We search 8 crystals that contain tungsten for a transverse speed of sound of 2.44 km/s, within 0.07 km/s, and calculate the transverse speed of sound for one candidate at a time with PET-OMAD-S in UPET.

Each candidate's volume per atom is known from earlier calculations. The values are as follows.

```
candidate        volume per atom (Å³)
WMo2Sn6 (C222)                  19.09
WSn3O8 (Immm)                   12.30
W2C (P-31m)                     12.35
TaW7 (Im-3m)                    15.90
WSi3O8 (Cmmm)                    8.76
ReW3O12 (Im-3m)                 13.64
TaWMo2N4 (Pmm2)                 10.13
Ta2WN3 (P-6)                    11.03
```

To choose the next candidate, I rely on earlier results for crystals that contain tungsten: those with a larger volume per atom mostly have a lower transverse speed of sound.

1. We begin the search with WSn3O8. Its transverse speed of sound comes out as 3.15 km/s.
2. With the result above the target, we turn to a larger volume per atom. The candidate TaW7 has a volume per atom of 15.90 Å³ and gives 2.42 km/s.

The search stops here, after two runs, because this crystal meets the target closely enough.